### Screening crystals that contain thallium by volume per atom

The aim is a crystal with a volume per atom of 36.572 Å³, within 1.000 Å³, chosen from 14 crystals that contain thallium. Candidates are calculated one by one with AM05 in VASP 6.6.1. The following table gives the mean atomic mass of the candidates, which is known beforehand.

```
candidate          mean atomic mass (u)
TlPt5As (P4/mmm)                    179
YTlCdN2 (Pmm2)                       87
TlCuO2 (P6_3/mmc)                    75
TlPbI3 (Cmcm)                       158
TlBr (rock salt)                    142
TlF (rock salt)                     112
GaTlSeS (R3m)                        96
InTlN2 (Cm)                          87
TiTl2F6 (P-3m1)                      63
TlCl (rock salt)                    120
Na3Tl2Ag3Se4 (Cm)                    93
LiTl2FeF6 (P-3m1)                    59
InTlSeS (R3m)                       108
InTlPb2I6 (Amm2)                    150
```

Earlier results for crystals that contain thallium show that those with a higher mean atomic mass mostly have a larger volume per atom. I use this to guide my choice.

My first choice is TlCl, with a result of 33.220 Å³. Too low, then. I move to TlBr, whose mean atomic mass is higher at 142 u, and get 36.975 Å³. This is near enough to 36.572 Å³, and I take this crystal as the one sought.